Finding a target elastic constant C33 among crystals of four elements

We search 16 crystals of four elements for one whose elastic constant C33 equals 119.3 GPa within 10.0 GPa. Each candidate in turn gets a calculation with MACE-MPA-0 in MACE 0.3.16.

The following table collects the volume per atom of the candidates, as earlier calculations give it.

\begin{tabular}{lr}
\hline
candidate & volume per atom (Å³) \\
\hline
Si5SnPbC5 (P3m1) & 14.3 \\
CuAgBi2O4 (P-6m2) & 18.2 \\
YSc2AlN4 (P4/mmm) & 11.9 \\
CsYCdN2 (P-4m2) & 25.4 \\
LaSmCuO4 (I4mm) & 14.0 \\
LaTaSi2O8 (I-4) & 11.0 \\
Ca3In3CdPb (R-3m) & 29.1 \\
KLaTi2O6 (P4/mmm) & 12.2 \\
Li2TlCuO2 (I4mm) & 12.8 \\
RbAlCuN2 (P-4m2) & 16.9 \\
Zn4HgSeS4 (R3m) & 22.2 \\
NaHf2BiO6 (R3) & 13.8 \\
AlBiAsP (P3m1) & 26.9 \\
MgZnSi2O6 (R3) & 9.2 \\
Ba2SrHf3O9 (P-3m1) & 14.6 \\
RbMg2AsSe (I-4m2) & 32.6 \\
\hline
\end{tabular}

The choice follows a trend from earlier results for crystals of four elements: those with a larger volume per atom mostly have a lower elastic constant C33.

A first calculation for YSc2AlN4 yields 394.1 GPa. A larger volume per atom should bring the value down, so we try Ca3In3CdPb (29.1 Å³) and find 56.0 GPa. The last two points, on a straight line, place the target near a volume per atom of 25.9 Å³. We choose CsYCdN2, whose volume per atom of 25.4 Å³ comes closest, and obtain 55.8 GPa. The value for CsYCdN2 moves the wrong way. Clearly the volume per atom is not all that counts. Since the value is too low, we choose Zn4HgSeS4, with a smaller volume per atom of 22.2 Å³. The calculation gives 117.4 GPa. The crystal thus fulfils the condition, and the search ends after four runs.